## Matching a target Fermi velocity of TiN (rock salt) through adjustment of the strain along [001] under uniaxial stress

Calculations with LDA in SIESTA 5.4.2 are used to find the strain along [001] under uniaxial stress at which the Fermi velocity of TiN (rock salt) matches 7.380 ×10⁵ m/s, with a tolerance of 0.020 ×10⁵ m/s. Runs were possible at -3, -1.5, 0, +1.5 and +3 % only, and the discussion below is confined to these settings.

As a starting point, the calculation at 0 % gives 7.505 ×10⁵ m/s. The value lies above the target. To establish the direction of the dependence, the calculation is repeated at -3 %, where the result is 7.624 ×10⁵ m/s. Drawing a straight line through the two most recent results, the target would be met at approximately +3.2 %. The calculation is therefore made at +3 %, the nearest available setting, and gives 7.279 ×10⁵ m/s. A linear estimate based on the last two runs places the target near +1.2 %. The closest setting that can be used is +1.5 %, and there the result is 7.391 ×10⁵ m/s. This is sufficiently close to the target value of 7.380 ×10⁵ m/s, and the search ends here.